A series of HSE06 calculations with the unnamed plane-wave code was used to identify the biaxial strain in the (001) plane at which the in-plane stress of Ba2HfTiO6 (P4/mmm) comes to -2.645 GPa, within 0.600 GPa. Calculations are available only at the following settings: -1.5, -0.75, +0.75 and +1.5 %.

The search started at +0.75 % with a result of 2.635 GPa. It is known that more stretching needs more tensile stress. As the value so far was too high, the search moved to -1.5 %, where the result was -5.952 GPa. The straight line through the last two points meets the target at roughly -0.63 %. We therefore ran -0.75 %, the nearest available setting, and obtained -2.859 GPa. With the target of -2.645 GPa reproduced within the tolerance, the search is complete.